**Finding the pressure that gives PtTeS (P3m1) a chosen density**

For PtTeS (P3m1), a density of 9.75 g/cm³ is targeted, with a tolerance of 0.01 g/cm³. The pressure is varied, and each setting is calculated with r2SCAN+D3(BJ) in GPAW 26.7.0. Only the settings 0, 0.5, 1 and 1.5 GPa are accessible in the calculations.

The search begins at 0 GPa, which gives 9.50 g/cm³. It is known that pressure raises the density. With the current value too low, this fixes the side on which the next setting lies. The run at 1 GPa gave 9.67 g/cm³. The last two runs suggest, by a linear estimate, a setting of about 1.47 GPa. The closest available one is 1.5 GPa. It gives 9.75 g/cm³. This value is within the tolerance. The search ends after three runs.